Goal: a density of 2.360 g/cm³, with a tolerance of 0.300 g/cm³. Candidates: 8 crystals of two elements. Method: PBE+D4 in VASP, one crystal per run.

Already at hand is the mean atomic mass of every candidate:

| candidate | mean atomic mass (u) |
|---|---|
| TaSi2 (P6_222) | 79.04 |
| InAs (wurtzite) | 94.87 |
| TaS2 (CdI2 type) | 81.69 |
| TaN (rock salt) | 97.48 |
| NbP (I4_1md) | 61.94 |
| TiSi2 (Immm) | 34.68 |
| ScF3 (ReO3 type) | 25.49 |
| InPd (CsCl type) | 110.62 |

Among crystals of two elements, those with a higher mean atomic mass mostly have a higher density, according to earlier results. The choice follows that.

A first run on TiSi2 returns a density of 4.185 g/cm³.

The last result is above the target, so the search moves to a lower mean atomic mass. ScF3, with 25.49 u, gives 2.542 g/cm³.

ScF3 meets the target with 2.542 g/cm³, after two runs.